On the shear strain between [001] and [010] required for a specified mean nearest-neighbour distance in Fe2CoNi2Pt3 (Pmm2)

The aim is to determine the shear strain between [001] and [010] at which the mean nearest-neighbour distance of Fe2CoNi2Pt3 (Pmm2) reaches 2.596 Å to within 0.004 Å. The question is addressed through calculations with MACE-MPA-0 in MACE. Runs were possible at 0, +2.25, +4.5 and +6.75 % only, and the discussion below is confined to these settings.

A first run is made at 0 %, yielding 2.613 Å. With the initial run placed at the end of the range and its result lying above the target, every remaining candidate setting lies on a single side. Of these, +2.25 % is taken next, and it gives 2.595 Å. This lies within the tolerance, and the search therefore ends after two runs.